To see where the in-plane stress of TaMoN2 (P-3m1) comes to 4.835 GPa within 1.000 GPa, I varied the biaxial strain in the (10-10) plane and calculated each case with PBE in CP2K. Any run I do has to be at one of -1.6, -0.8, +0.8 and +1.6 %, as no other settings are possible.

Starting at −1.6 %, I got a value of −11.220 GPa. The last result was too low, and since more stretching needs more tensile stress, −0.8 % was the sensible next setting. That run gave −5.571 GPa. The last two runs, joined by a straight line, point to about +0.67 %. I went with +0.8 %, the closest I could do, which gave 5.362 GPa. This meets the target of 4.835 GPa within the tolerance, and I ended the search after three runs.